The target is a minimum direct gap of 9.32 eV for BeF2 (P3_121), with a tolerance of 0.01 eV. The biaxial strain in the (0001) plane is varied, and each setting is calculated with r2SCAN in VASP. All structures come from an earlier relaxation with PBEsol. Only the values -0.75, 0, +0.75 and +1.5 % can be sampled in the calculations.

The starting point is 0 %. It gives 9.41 eV. The value is too high. A second run, at +0.75 %, is needed to see which way to go. It gives 9.36 eV. A linear estimate from the last two runs puts the target near +1.35 %. The closest setting is +1.5 %. It gives 9.32 eV. This is within the tolerance of the target. The search ends here.